To locate the pressure that brings the volume per atom of Ta3VS10 (Pmm2) to 21.14 Å³ (tolerance 0.05 Å³), we carried out a series of optB88-vdW calculations with CP2K 2026.2. Calculations are available only at the following settings: 0, 1, 2, 3 and 4 GPa.

The first run, at 3 GPa, gives 21.34 Å³. Because pressure lowers the volume per atom, a value that is too high indicates on which side the target lies. The next run was therefore made at 4 GPa and yielded 21.13 Å³. The tolerance is thus satisfied, and the search terminates after two runs. Interpolated between the runs, exactly 21.14 Å³ would be attained at roughly 3.95 GPa.